Screening crystals that contain molybdenum for a target longitudinal speed of sound

To find which of 11 crystals that contain molybdenum reaches a longitudinal speed of sound of 7.131 km/s within 0.050 km/s, candidates are calculated in turn with SevenNet-l3i5 in SevenNet 0.13.0. The table below gives the known mean atomic mass of every candidate.

| candidate | mean atomic mass (u) |
|---|---|
| CrMo3N4 (P-3m1) | 49 |
| HfNbCo4Mo2Si4 (Pm) | 68 |
| AlRu2Mo (Heusler) | 81 |
| ZrNb2Co7Mo3 (R3m) | 75 |
| Mo3Si (Pm-3n) | 79 |
| MoN (wurtzite) | 55 |
| TiMo (CsCl type) | 72 |
| HfMo2N3 (P-3m1) | 69 |
| TiNbMo2 (P2/m) | 83 |
| W2MoC3 (Cm) | 83 |
| TiMoN2 (Pmm2) | 43 |

Previous work on crystals that contain molybdenum indicates that a higher mean atomic mass usually accompanies a lower longitudinal speed of sound. This relation helps decide which candidate to try next.

1. Starting with Mo3Si, we obtain 6.445 km/s.
2. To raise the value toward the target, we move to a lower mean atomic mass with HfNbCo4Mo2Si4, whose mean atomic mass is 68 u. Its result is 6.065 km/s.
3. Against the rule of thumb, HfNbCo4Mo2Si4 gave a value further from the target. The mean atomic mass alone does not decide the outcome, and the search goes on. As the result falls short of the target, we turn to a crystal with a lower mean atomic mass, namely CrMo3N4 (49 u), which yields 7.128 km/s.

That value is close enough to the target of 7.131 km/s, so this crystal is the one sought.